### A target formation energy among crystals that contain indium

Which of these 12 crystals that contain indium reaches a formation energy of -0.77 eV/atom? A miss of up to 0.05 eV/atom is allowed. We compute the formation energy of one candidate after another, using r2SCAN in VASP 6.6.1. Each candidate's mean nearest-neighbour distance is already known from earlier work. Here they are.

```
candidate             mean nearest-neighbour distance (Å)
Al2In4B2SbAs7 (Amm2)                                2.348
Al2In2SbAs2P (Cmmm)                                 2.714
InCu2Pd2SnBi2 (P3m1)                                2.689
InCdAgSe3 (Cm)                                      2.604
In7As6P (R3)                                        2.615
AlInAg2Te4 (P222_1)                                 2.720
InSb2BrO4 (P4/mmm)                                  2.324
Sc3Al2InN6 (Amm2)                                   2.010
In2Pd3Bi2 (C2/m)                                    2.786
Ga3InCd2S8 (C2)                                     2.316
Ga2InAsP2 (I-4m2)                                   2.424
AlGaInSb3 (P3m1)                                    2.691
```

Earlier work on crystals that contain indium helps here. In those crystals, the formation energy mostly rises as the mean nearest-neighbour distance rises. So we pick candidates accordingly.

The first candidate is Al2In4B2SbAs7. Its formation energy comes out at -0.17 eV/atom. A smaller mean nearest-neighbour distance should bring the value down. So we try Ga3InCd2S8, at 2.316 Å. The result is -0.80 eV/atom. So this crystal is the one sought. We stop here.